# Iron-doped crystals that contain nickel: screening by substitution energy

Goal: which of 8 iron-doped crystals that contain nickel has a substitution energy of 0.581 eV, within 0.030 eV? Substitution energy calculated one candidate at a time, with PBE in VASP.

The table lists the change in volume per atom for each candidate. These values come from earlier calculations.

```
candidate   crystal structure                                                                defect  change in volume (%)
NiMoSi           half-Heusler                                            Fe-doped, cell of 24 atoms                -0.964
NiCu                  WC type                                            Fe-doped, cell of 36 atoms                 0.414
Zr2Ni                  I4/mcm                                            Fe-doped, cell of 24 atoms                 0.032
CoNi3Si8                 Pmmm                                            Fe-doped, cell of 24 atoms                -0.852
Co2NiSiGe               P-6m2  Fe-doped, +1.5% biaxial strain in the (0001) plane, cell of 30 atoms                -0.755
LaNiBN                 P4/nmm                                            Fe-doped, cell of 32 atoms                -0.212
NiPd2RuGe2              P-4m2                                            Fe-doped, cell of 24 atoms                -0.930
Co3NiSi8                 Fmmm                                            Fe-doped, cell of 24 atoms                 0.179
```

We pick using a trend seen before in iron-doped crystals that contain nickel. Those with a larger change in volume per atom mostly have a higher substitution energy. The trend is not assumed beyond iron-doped crystals that contain nickel.

1. Fe-doped NiPd2RuGe2 first. Result: -0.213 eV.
2. This is below the target, so a crystal with a larger change in volume per atom is next: Fe-doped LaNiBN, with -0.212 %. It gives 0.165 eV.
3. Too low a result points to a larger change in volume per atom, and Fe-doped Zr2Ni, at 0.032 %, is calculated next, yielding 0.623 eV.

End of search. Going by the results and the rule used, the change in volume per atom we want is between -0.212 % and 0.032 %. No candidate left to try is in that window. Nearest so far: Fe-doped Zr2Ni (0.623 eV).